Task for SnSe2 (CdI2 type): tune the strain along [1-100] under uniaxial stress until the band gap hits 1.30 eV, within 0.01 eV. All runs use B3PW91 in PySCF. Before these calculations, another method, PBE+D3(BJ), relaxes the crystal structures. The setup allows runs at 0, +0.5, +1 and +1.5 % and at no other settings.

At 0 % the calculation returns 1.33 eV. The value from the first run, at an end of the range, is too high. The search therefore continues on the remaining side with +0.5 %, and the result is 1.30 eV. This is within the tolerance, so the search stops here.